Log: screening crystals of space group P-6m2 by band gap

Goal: among 8 crystals of space group P-6m2, one with a band gap of 3.455 eV, within 0.100 eV. I run optB88-vdW in SIESTA on the candidates one after the other. Before these runs, the structures were relaxed with r2SCAN.

For each candidate I already have the mean atomic mass:

| candidate | mean atomic mass (u) |
|---|---|
| BaSrPt2O6 | 71.11 |
| ZrWC2 | 74.77 |
| RbPb2AsBr2 | 122.43 |
| BaSrO2 | 64.24 |
| ZrWSi2 | 82.81 |
| LuSc2AlO6 | 38.79 |
| ZrWGe2 | 105.08 |
| BaCaO2 | 52.35 |

Among crystals of space group P-6m2, a higher mean atomic mass has mostly gone with a smaller band gap in earlier results, so I let that guide the choice. For BaSrPt2O6, the first candidate, the result is 1.647 eV. The result is below the target, so I picked LuSc2AlO6, with a lower mean atomic mass of 38.79 u. Result: 3.459 eV. Close enough to 3.455 eV. This is the one.